**Finding the pressure that gives NbW2MoSe8 (Imm2) a wanted lattice parameter c**

At which pressure does the lattice parameter c of NbW2MoSe8 (Imm2) reach 5.6517 Å, within 0.0040 Å? We answer this with LDA calculations in SIESTA 5.4.2. Keep in mind that runs can be done at 0, 1.5, 3 and 4.5 GPa and nowhere in between.

Start with 0 GPa: the result is 5.7298 Å. So far the result is too high. We know that pressure usually shortens the lattice parameters, so we move to 3 GPa and get 5.6787 Å. A straight line through the last two runs reaches the target at about 4.6 GPa. The nearest available setting is 4.5 GPa, which gives 5.6541 Å. That is close enough to 5.6517 Å, so we stop.